# Search for a target elastic constant C44 among crystals that contain vanadium

Among 12 crystals that contain vanadium, we seek one with an elastic constant C44 of 96.39 GPa within 6.00 GPa. The elastic constant C44 is calculated for one candidate at a time with PBEsol in CP2K 2026.2.

For each candidate, the formation energy has been determined in earlier calculations. These values are collected below.

```
candidate,structure,formation energy (eV/atom)
V2FeMo,Heusler,-0.15
VFeP,half-Heusler,-0.77
Zr3VC4,Pm-3m,-0.69
V2FeW,Heusler,-0.06
VCoSi,half-Heusler,-0.57
VFeBi,half-Heusler,0.29
TaVC2,P4/mmm,-0.59
VAlFe2,Heusler,-0.40
VCoSn,half-Heusler,-0.03
VNiSb,half-Heusler,-0.06
VNiAs,half-Heusler,-0.19
VB2,P6/mmm,-0.81
```

The choice of the next candidate is informed by earlier results for crystals that contain vanadium, in which the elastic constant C44 tends to be lower where the formation energy is higher.

We begin with VB2, for which the elastic constant C44 comes out as 238.84 GPa. This result is too high, so a crystal with a higher formation energy is chosen next: V2FeW, with a formation energy of -0.06 eV/atom. It gives 99.18 GPa. Accordingly, this is the crystal in question, and the search ends here.